## Point defects in crystals that contain phosphorus: locating a target change in volume per atom

Among 12 point defects in crystals that contain phosphorus, the one sought has a change in volume per atom of -0.4 %, allowing 0.1 %. Its change in volume per atom is obtained candidate by candidate with GFN1-xTB in tblite. Each candidate's distance to the site's neighbours, taken from earlier calculations, is shown in the following table.

| candidate | crystal structure | defect | mean distance to neighbours (Å) |
|---|---|---|---|
| Al2InAsP2 | P3m1 | Te-doped, cell of 54 atoms | 2.68 |
| Al3Ga4P7 | R3m | 8.33% Si | 2.29 |
| AlIn2P3 | P3m1 | Te-doped, cell of 24 atoms | 2.84 |
| Al2In2AsP3 | Pm | Se-doped, cell of 32 atoms | 2.64 |
| Al3InAs3P | Cm | Mg-doped, cell of 32 atoms | 2.49 |
| Al4InAs2P3 | Imm2 | Ge-doped, cell of 30 atoms | 2.54 |
| B4PN3 | Pmm2 | C-doped, cell of 32 atoms | 1.62 |
| AlP | wurtzite | Zn-doped, cell of 36 atoms | 2.55 |
| InP | zinc blende | Sb-doped, cell of 32 atoms | 2.78 |
| Ga3In3As4P2 | Pm | Si-doped, cell of 24 atoms | 2.55 |
| Ga3InP4 | R3m | Cd-doped, +3% biaxial strain in the (0001) plane, cell of 32 atoms | 2.61 |
| In4AsP3 | R3m | Pb-doped, cell of 32 atoms | 2.64 |

In earlier results for point defects in crystals that contain phosphorus, crystals whose distance to the site's neighbours is larger mostly had a larger change in volume per atom. The search follows this rule within the family.

For Ge-doped Al4InAs2P3, the first candidate, the calculation gives 0.1 %.

Too high a value calls for a smaller distance to the site's neighbours. The candidate Mg-doped Al3InAs3P, with 2.49 Å, is calculated next and gives -0.4 %.

This is the crystal the search was looking for, found after two runs.